The question addressed here is which biaxial strain in the (0001) plane gives S (P3_221) a minimum direct gap of 3.190 eV, with a tolerance of 0.007 eV. The answer is obtained from HSE06@PBE calculations in GPAW. The geometries were taken from an earlier relaxation carried out with r2SCAN+D3(BJ). The set of admissible settings is restricted to -0.75, 0, +0.75 and +1.5 %.

Starting at 0 %, the value obtained is 3.094 eV. The value falls short of the target, but one run alone does not indicate the direction of change. A second calculation at +0.75 % gives 3.141 eV. Fitting a straight line to the two most recent runs gives an estimate of about +1.53 %. The nearest setting that can be used is +1.5 %, where the result is 3.189 eV. As this lies within the tolerance, the search terminates here.

The runs described above are listed below in the order in which they were performed.

| strain (%) | minimum direct gap (eV) |
|---|---|
| 0 | 3.094 |
| 0.75 | 3.141 |
| 1.5 | 3.189 |